### Which biaxial strain in the (001) plane gives PtRu (P4/mmm) the density I wanted

To find the biaxial strain in the (001) plane that brings the density of PtRu (P4/mmm) to 17.12 g/cm³ (within 0.03 g/cm³), I ran a series of WC calculations in SIESTA 5.4.2. My runs are limited to -1.6, -0.8, 0, +0.8 and +1.6 %, with nothing in between.

I started at −0.8 % and got 17.38 g/cm³.

The result so far is too high, and stretching a crystal usually lowers its density. That points to 0 %, and the run there gave 17.25 g/cm³.

Linearly, the last two runs point to about +0.80 %. I used +0.8 %, the nearest available setting, which comes out at 17.11 g/cm³.

That meets the target within the tolerance, after three runs.

I've put every run from above into the table below, in chronological order.

| strain (%) | density (g/cm³) |
|---|---|
| −0.8 | 17.38 |
| 0 | 17.25 |
| 0.8 | 17.11 |